Which of 14 films that contain titanium has a density of states near the Fermi level of 0.43 states/eV per atom within 0.03 states/eV per atom is determined by PBEsol calculations in GPAW, one candidate at a time. The table lists the mean nearest-neighbour distance of the candidates, taken from earlier calculations.

```
candidate,crystal structure,film,mean nearest-neighbour distance (Å)
Hf2TiN3(10-10),P-3m1,10.8 Å,2.1003
TiAlCoCu(110),P4mm,4.0 Å,2.4024
TiNbC2(110),P4/mmm,4.4 Å,2.1253
TiTaSi4(010),Amm2,3.5 Å,2.4757
Hf2TiC3(10-10),P-3m1,8.3 Å,2.1294
TiTaC(11-20),R3m,7.7 Å,2.0765
TiCuMo2(010),–,"9 Å, Cu at the surface",2.5520
TiNbRu2(110),Heusler,6.6 Å,2.6172
TiNbSi4(100),Amm2,5.3 Å,2.4883
ZrTiSi4(110),F222,4.2 Å,2.4631
TiMoSi2(010),P-6m2,5.8 Å,2.4776
TiTa2C3(110),I4/mmm,8.8 Å,2.1085
TiSe(100),Pnma,12.8 Å,2.5365
Ti2Al3Co(110),P4mm,6.1 Å,2.5450
```

The choice is guided by earlier results for films that contain titanium: where the mean nearest-neighbour distance is larger, the density of states near the Fermi level is mostly higher as well.

We start with TiNbRu2(110), which gives 0.69 states/eV per atom. The result is too high. Next is ZrTiSi4(110), whose mean nearest-neighbour distance is smaller (2.4631 Å), giving 0.44 states/eV per atom. This crystal satisfies the target within tolerance and is the one sought.